Shear strain between [11-20] and [1-100] and the mean nearest-neighbour distance of SiC (P6_3mc)

This section determines, by EDIP calculations in LAMMPS, the shear strain between [11-20] and [1-100] for which the mean nearest-neighbour distance of SiC (P6_3mc) is 1.8778 Å, within 0.0006 Å. Results may be obtained at 0, +1.2, +2.4 and +3.6 %, but not at intermediate or other settings.

The initial run is made at 0 % and gives 1.8890 Å. At the limit of the range the value obtained was higher than required. The search therefore moves inward to +2.4 %, for which the calculation gives 1.8813 Å. Drawing a straight line through the two latest results gives about +3.5 % for the target. The run is made at +3.6 %, the nearest available setting, and yields 1.8777 Å. This result lies within the tolerance, and the search ended.

The table below lists each run in the sequence in which it was performed.

```
strain (%),mean nearest-neighbour distance (Å)
0,1.8890
2.4,1.8813
3.6,1.8777
```